Calculations with PBEsol in GPAW 26.7.0 determine the pressure at which the lattice parameter c of Ni4SiGe3 (Pm) comes to 5.63 Å, within 0.01 Å. Calculations are available only at 0, 1.5, 3 and 6 GPa.

A first run at 0 GPa yields 5.68 Å. The current value is too high. It is known that pressure usually shortens the lattice parameters, so the search moves to 1.5 GPa and obtains 5.65 Å.

A straight line through the last two runs reaches the target at about 2.5 GPa. The nearest available setting, 3 GPa, gives 5.63 Å. The target 5.63 Å is met within the tolerance, which ends the search after three runs.